## Finding the pressure at which NiSbS3 (C2/m) reaches a target lattice parameter c

Question: at which pressure does the lattice parameter c of NiSbS3 (C2/m) reach 5.8361 Å, within 0.0090 Å? Calculations with r2SCAN+rVV10 in the unnamed plane-wave code answer it. Runs are possible only at 0, 1.5, 3 and 4.5 GPa.

A run at 0 GPa opens the search with 5.9547 Å.
Because pressure usually shortens the lattice parameters, a value that is too high calls for a step toward 1.5 GPa. That run yields 5.9003 Å.
A straight line through the last two runs reaches the target near 3.3 GPa. The nearest available setting is 3 GPa, which gives 5.8523 Å.
The last step went the right way but not far enough, so the next run goes on to 4.5 GPa. It gives 5.8089 Å.
The search ends without a match. The target of 5.8361 Å lies between the results for 3 GPa and 4.5 GPa, two neighbouring settings, yet both miss by more than the tolerance. 3 GPa comes closest and gives 5.8523 Å. Linear interpolation puts the target at about 3.6 GPa.